## A target maximum gap near the Fermi level among point defects in crystals that contain carbon

Among 13 point defects in crystals that contain carbon, one with a maximum gap near the Fermi level of 3.6 eV, within 0.1 eV, is wanted. Calculations with r2SCAN in GPAW treat one candidate at a time.

The following table gives the change in volume per atom of the candidates. The values come from earlier calculations.

```
candidate  crystal structure                      defect  change in volume (%)
SiPbC2                  P3m1                      25% Ga                -5.039
HfSiC2                   R3m   B-doped, cell of 28 atoms                -1.966
SnC7                   P-43m  Al-doped, cell of 32 atoms                -3.233
Si4PbC5                  I-4                       20% N                -0.926
MgCdC2O6                 R-3  Ca-doped, cell of 40 atoms                 3.853
ZrSiC2                   R3m  Ga-doped, cell of 28 atoms                 1.280
SnC              zinc blende  Ga-doped, cell of 32 atoms                -1.304
C                    diamond  Al-doped, cell of 32 atoms                 5.816
Si4SnC5                 P3m1                    8.33% Ga                 1.103
Si5Ge2C                  I-4  As-doped, cell of 32 atoms                 0.041
GeC                     P3m1  Al-doped, cell of 30 atoms                 0.186
SiC                 wurtzite  Cl-doped, cell of 36 atoms                 3.685
Ti2Si3C5                P3m1   V-doped, cell of 30 atoms                -0.921
```

In earlier results for point defects in crystals that contain carbon, the change in volume per atom and the maximum gap near the Fermi level mostly rise together, so a larger change in volume per atom points to a larger maximum gap near the Fermi level. This rule informs the choice. The search starts with Al-doped SnC7. The result is 1.7 eV. The result falls short of the target. We therefore turn to Ga-doped ZrSiC2, whose change in volume per atom of 1.280 % is larger. Its value is 1.3 eV. Against the rule of thumb, Ga-doped ZrSiC2 lies further from the target than before. The change in volume per atom is therefore not the only influence. The search goes on. Since the value is too low, the next candidate should have a larger change in volume per atom. For Al-doped C (5.816 %), the result is 3.6 eV. This lies within the tolerance. This crystal is the one that was sought.